**Finding the pressure that gives MgHgH3F (Amm2) a target volume per atom**

This brief looks for the pressure at which MgHgH3F (Amm2) has a volume per atom of 12.0 Å³, to within 0.1 Å³. The calculations use MACE-MPA-0 and are run with MACE 0.3.16. For reference, the available settings are 0, 2, 4 and 8 GPa, and no others.

Starting at 0 GPa, the calculation gives 12.6 Å³. A value that is too high calls for a change of setting, and pressure lowers the volume per atom. The next choice is 4 GPa, with a result of 11.5 Å³. A straight line through the last two runs reaches the target at about 2.2 GPa. The nearest available setting is 2 GPa, which gives 12.0 Å³. This falls within the tolerance, so the search is complete.

All runs described so far appear in the following table, in the order they were carried out.

```
pressure (GPa)	volume per atom (Å³)
0	12.6
4	11.5
2	12.0
```